# The minimum direct gap of crystals that contain sodium and the search for a match

Can one of 9 crystals that contain sodium reach a minimum direct gap of 5.05 eV? A match within 0.10 eV counts. We test candidates one after another with mBJ, run in VASP 6.6.1. A separate method, r2SCAN, was used earlier to relax the crystal structures. For each candidate, the table shows its known mean atomic mass.

```
candidate   structure  mean atomic mass (u)
Na2Zn2O3       P2_1/c                  32.1
K2NaAlF6        Fm-3m                  24.2
NaLaHf2O6       I-42m                  61.5
NaCuH2S2         Pccm                  25.4
Na3SbSeS3         R3m                  45.7
Na2GeO3        Cmc2_1                  27.8
NaCaHfNbO6      F-43m                  43.0
NaLaPb2O6       I-42m                  67.2
Na2BeSnS4         I-4                  37.7
```

Among crystals that contain sodium, a higher mean atomic mass mostly goes with a smaller minimum direct gap, according to earlier results. The search uses this to pick the next candidate.

We start with Na3SbSeS3. The result is 2.65 eV. That is too low. So the next crystal should have a lower mean atomic mass. We pick Na2Zn2O3, with 32.1 u. It gives 3.21 eV. That falls short. Next is K2NaAlF6, whose mean atomic mass is lower at 24.2 u. The calculation yields 11.16 eV. A linear estimate puts the ideal mean atomic mass at about 30.3 u. Among those left, Na2GeO3 is nearest with 27.8 u. It gives 6.17 eV. The search has not found the crystal it was after. Its mean atomic mass should be between 27.8 u and 32.1 u, judging by the results so far and by the rule that steered the search. None of the candidates not yet tried lies there. The nearest result was for Na2GeO3, at 6.17 eV.